# Dependence of the transverse strain of In6Se7 (P2_1/m) on the strain along [100] under uniaxial stress

For In6Se7 (P2_1/m), the strain along [100] under uniaxial stress is varied until the calculated transverse strain equals 0.7 % within 0.1 %. All runs use PBE in VASP 6.6.1. Calculations are available only at the settings -2, -1, +1 and +2 %.

A first calculation at +1 % gives a value of -0.3 %. It is established that a crystal that is stretched in one direction usually shrinks across it. Since the value so far is too low, the search moved to -1 %, where the calculation gave 0.3 %. From the last two runs, a linear estimate puts the target at roughly -2.3 %. At -2 %, the nearest setting available, the result is 0.7 %. The result falls within the tolerance, which ends the search after three runs.